The workflow varies the strain along [001] under uniaxial stress for SnO2 (rutile). It stops when the calculated minimum direct gap is within 0.010 eV of 0.564 eV. All runs use PBE in Elk. The available settings are limited to -1.5, -0.75, 0, +0.75 and +1.5 %.

The first run is at −1.5 %. It gives 0.736 eV. With 0 %, the second run gives 0.624 eV. It is chosen because the first run, made at the end of the range, gave a value that is too high. Only one side of the range was left to search. The linear estimate through the two latest points is +0.80 %. Rounded to an available setting, this is +0.75 %. The calculation there gives 0.568 eV. The target of 0.564 eV is reached within the tolerance. The search stops after three runs.